## A worked example: setting the maximum zone-centre phonon frequency without LO shift of SrBiAsO6 (P312) through the biaxial strain in the (0001) plane

In this example we ask at which biaxial strain in the (0001) plane the maximum zone-centre phonon frequency without LO shift of SrBiAsO6 (P312) reaches 654.16 cm⁻¹, within 1.00 cm⁻¹. We answer the question with calculations using PBEsol in the unnamed code. In the present case, a calculation can be run at -2.4, -1.2, 0, +1.2 and +2.4 % only.

A first calculation is made at +1.2 %. The result is 631.53 cm⁻¹. Because the value is too low and one run gives no sense of direction, we make a second run, at 0 %. This gives 638.50 cm⁻¹. The last two runs define a straight line, which crosses the target at approximately -2.7 %. At the nearest available setting, -2.4 %, we obtain 653.83 cm⁻¹. Since this value is close enough to the target of 654.16 cm⁻¹, the search is complete. It took three runs.